## Searching crystals of space group R-3m that contain nitrogen for a target density of states near the Fermi level

The aim is to find, among 11 crystals of space group R-3m that contain nitrogen, one with a density of states near the Fermi level of 0.06 states/eV per atom to within 0.01 states/eV per atom. Each candidate was calculated in turn with r2SCAN in VASP.

For each candidate, the volume per atom from earlier calculations is as follows:

| candidate | volume per atom (Å³) |
|---|---|
| TaNbCN | 11.1 |
| GaBiN2 | 13.0 |
| Nb3Ru2N5 | 10.4 |
| Hf2Ti3CN4 | 10.5 |
| TiAlN2 | 8.9 |
| Ti2CN | 9.8 |
| Zr2Hf2C3N | 12.6 |
| Ti4VN5 | 9.3 |
| Nb3VN4 | 10.2 |
| Ti2Nb3N5 | 10.2 |
| Zr4HfN5 | 12.0 |

Among earlier results for crystals of space group R-3m that contain nitrogen, those with a larger volume per atom mostly have a lower density of states near the Fermi level, which guides the choice here.

For Ti2Nb3N5, the first candidate, the density of states near the Fermi level is 0.44 states/eV per atom. The value is too high, so the next candidate, Zr2Hf2C3N, has a larger volume per atom (12.6 Å³). It yields 0.14 states/eV per atom. Too high. A larger volume per atom should help, so GaBiN2 (13.0 Å³) comes next, giving 0.06 states/eV per atom. That identifies the crystal sought, and no further candidates are needed.